A target minimum direct gap among crystals that contain lithium

This search goes through 13 crystals that contain lithium one at a time, calculating the minimum direct gap with PBE in FLEUR, until one reaches 1.22 eV within 0.20 eV. The crystal structures had been relaxed beforehand with PBEsol.

The candidates with their known mean atomic mass:

```
candidate	structure	mean atomic mass (u)
Li3Ag3BrCl5	P3m1	50
LiNbO3	R-3	30
LiCu3O2	R-3m	38
LiGaO2	I4_1/amd	27
LiPb2BiO6	R3	73
LiZnF3	cubic perovskite	26
LiCuIBr	P3m1	69
LiAlO2	P6_3/mmc	16
LiScS2	R-3m	29
Li2O	antifluorite	10
LiF	rock salt	13
LiAu7O4	C2/m	121
Li2ZnO2	P-3m1	22
```

Earlier results for crystals that contain lithium suggest that the minimum direct gap is mostly smaller where the mean atomic mass is higher, and the search uses this as a guide.

Starting with Li2O, we obtain 5.43 eV.

The value is too high, so the next candidate, LiCuIBr, has a higher mean atomic mass (69 u). It yields 1.83 eV.

A linear estimate from the last two points suggests a mean atomic mass near 79 u. The closest remaining candidate is LiPb2BiO6, at 73 u, giving 1.24 eV.

That identifies the crystal sought, and no further candidates are needed.